We want the in-plane stress of WC (WC type) to be 4.370 GPa, within 0.900 GPa. The question is which biaxial strain in the (0001) plane gives this. Calculations with PBE in VASP 6.6.1 answer it. The runs can be done at -1, -0.5, +0.5 and +1 %. No other settings are possible.

At −0.5 %, the first calculation gives −4.432 GPa. We have a value that is too low. It is known that more stretching needs more tensile stress. This points to +1 % as the next setting. That run gives 8.303 GPa.

A linear estimate from the last two runs gives about +0.54 %. The nearest available setting is +0.5 %. There we get 4.248 GPa. The target of 4.370 GPa is reached within the tolerance. The search ends after three runs.